For Si3Ge5 (P3m1), we look for the strain along [11-20] under uniaxial stress giving a volume per atom of 23.32 Å³, accepting results within 0.01 Å³. The calculations use GFN1-xTB in tblite. No intermediate settings are available, as runs are limited to -1, -0.5, 0, +0.5 and +1 %.

The first run, at 0 %, gives 23.43 Å³. Because stretching a crystal usually gives it more volume and the current value is too high, the workflow selects −0.5 % as the next setting. It returns 23.38 Å³. Drawing a straight line through the two most recent points suggests about −1.10 %. The closest setting that can be used is −1 %, yielding 23.32 Å³. This lies within the tolerance, so the search ends.